This section looks for the pressure at which the lattice parameter a of Si3CO8 (C2/m) comes to 8.386 Å (to within 0.010 Å). The calculations use MACE-MPA-0+D3(BJ) in MACE 0.3.16. The choice of settings is limited to 0, 4, 8 and 12 GPa, and no further values can be calculated.

The first run, at 0 GPa, gives 8.675 Å. So far the result is too high. Given that pressure usually shortens the lattice parameters, the setting on the side indicated is 8 GPa, and it yields 8.480 Å.

A straight line through the last two runs reaches the target at about 11.9 GPa. The nearest available setting is 12 GPa, which gives 8.381 Å. Since this is close enough to 8.386 Å, the search ends at this point.

All of the runs set out above are collected in the following table, in the order in which they were made.

```
pressure (GPa)	a (Å)
0	8.675
8	8.480
12	8.381
```